Among 9 crystals of space group I4_1/amd that contain oxygen, we are looking for one whose longitudinal speed of sound is 7.70 km/s, to within 0.10 km/s. Each candidate is calculated in turn with PBEsol in VASP 6.6.1.

Earlier calculations give us a starting point: the volume per atom of each candidate, shown in the table below.

```
candidate  volume per atom (Å³)
YAsO4                      13.1
BaCu2O2                    16.3
YPO4                       11.9
ScNO4                       9.5
SrCu2O2                    14.4
YSbO4                      14.6
TaGaO4                     11.0
ZrTiO4                     12.2
ZrO2                       14.2
```

We can use what earlier results tell us about crystals of space group I4_1/amd that contain oxygen. In these, the ones with a larger volume per atom mostly have a lower longitudinal speed of sound, and this steers the search.

1. Our first calculation is for YPO4, with a result of 7.35 km/s.
2. We are too low, which points to a crystal with a smaller volume per atom. With 11.0 Å³, TaGaO4 fits, and it gives 6.77 km/s.
3. Here the rule of thumb did not hold, since TaGaO4 moved the result away from the target. The volume per atom is only part of the picture, and the search continues. We are too low, which points to a crystal with a smaller volume per atom. With 9.5 Å³, ScNO4 fits, and it gives 7.77 km/s.

This is the crystal we were looking for.